Searching among crystals of space group P-3m1 for a given mean nearest-neighbour distance

Calculations with MACE-MPA-0, carried out in MACE 0.3.16 for one candidate after another, are used to find which of 13 crystals of space group P-3m1 has a mean nearest-neighbour distance of 2.2746 Å within 0.0300 Å. The table below lists the mean atomic mass of each candidate, which is already known.

```
candidate  mean atomic mass (u)
Zr2VN3                    45.90
Ca4Nb2O9                  32.67
Co2RuSi6                  43.05
Pt3Mo2                   155.43
NbV2B3                    37.87
Ge2SnSe3                  83.48
Fe5Pt                     79.05
LuScGa2O6                 45.54
HfVAlC                    67.11
YSc5N6                    33.14
TaNbCo4                   84.93
MgHfIn2O6                 52.84
LiTiTe2                   77.50
```

Among crystals of space group P-3m1, a higher mean atomic mass has mostly gone together with a larger mean nearest-neighbour distance in earlier results, and the search makes use of this.

The first candidate is TaNbCo4, whose mean nearest-neighbour distance comes out at 2.5085 Å.

The result lies above the target. The next candidate therefore has a lower mean atomic mass, namely MgHfIn2O6 at 52.84 u, and gives 2.1202 Å.

The linear estimate from the last two results is a mean atomic mass of about 65.60 u. Closest to this among those left is HfVAlC at 67.11 u, giving 2.2937 Å.

Here the target of 2.2746 Å is met, and the crystal in question has been found after three runs.